We have 12 crystals that contain strontium and want the one whose Debye temperature is 154 K, give or take 10 K. Each candidate is calculated separately with PET-OMAD-S in UPET.

Earlier calculations give the following mean nearest-neighbour distances for the candidates:

```
candidate           mean nearest-neighbour distance (Å)
SrW2PbO8 (I-4)                                    1.926
SrAl2Ag2 (I4/mmm)                                 2.780
SrZnPdSi2 (I-4m2)                                 2.606
Sr2ZnN2 (I4/mmm)                                  2.098
SrZn2N2 (P-3m1)                                   2.215
SrAl2Si2 (P-3m1)                                  2.643
SrBi3 (Cu3Au type)                                3.523
BaSrCl4 (P4/mmm)                                  3.035
SrLa3 (Cu3Au type)                                3.754
Ba3Sr (Fm-3m)                                     4.180
Sr6BiAsN2 (Fm-3m)                                 2.765
SrCa3Si8 (C222)                                   2.559
```

Looking at earlier results for crystals that contain strontium, the ones with a larger mean nearest-neighbour distance mostly show a lower Debye temperature, so the mean nearest-neighbour distance serves as a guide in the choice. The first candidate is Sr2ZnN2, and its Debye temperature comes out at 348 K. We are above the target, so I chose BaSrCl4, which has a larger mean nearest-neighbour distance (3.035 Å). The calculation gives 200 K. A straight line through the last two results puts the target at a mean nearest-neighbour distance of about 3.326 Å. Of the remaining candidates, SrBi3 comes nearest (3.523 Å), and it gives 147 K. So this crystal is the one, found after three runs.